We searched for the biaxial strain in the (11-20) plane that gave CeTeO (P3m1) a volume per atom of 25.63 Å³, within 0.05 Å³. The calculations used PET-OMat-S in UPET. We could run the calculations at -1.6, -0.8, 0, +0.8 and +1.6 % and at no other settings.

We started at 0 %. The result was 25.40 Å³. The current value was too low. The next step followed from the fact that stretching a crystal usually gives it more volume. We chose +0.8 %. It gave 25.66 Å³.

That fell within the tolerance. No further run was needed. By interpolation, exactly 25.63 Å³ corresponded to about +0.708 %.